The aim of this part of the work was to locate the pressure for which the lattice parameter c of SrCaTi2O6 (I-42m) equals 7.72 Å within a tolerance of 0.01 Å. The calculations were carried out with rigid-ion Morse in LAMMPS 22 Jul 2025. Since runs are possible only at 0, 2, 4 and 6 GPa, the answer is restricted to these values.

We began at 0 GPa, where the calculation yields 7.79 Å. It is known that pressure usually shortens the lattice parameters. As the current result was too high, this pointed to 2 GPa as the next setting, and the run there gave 7.77 Å. Drawing a straight line through the last two points suggests that the target is reached at roughly 7.0 GPa. At the nearest available setting, 6 GPa, the calculation yields 7.72 Å. The result is thus within the tolerance, and the search concluded after three runs in total.